The aim is to find the pressure at which Zn2SeS (P3m1) attains a mean nearest-neighbour distance of 2.387 Å, to within 0.001 Å. Calculations with PET-OMat-S in UPET provide the answer. Only the settings 0, 0.5, 1, 1.5 and 2 GPa enter the calculations, so the answer must come from among them.

At 0 GPa, the first calculation yields 2.393 Å. The value so far is too high. Since pressure usually brings the atoms closer together, the search moves to 0.5 GPa, which gives 2.387 Å. With this result inside the tolerance, the search concludes.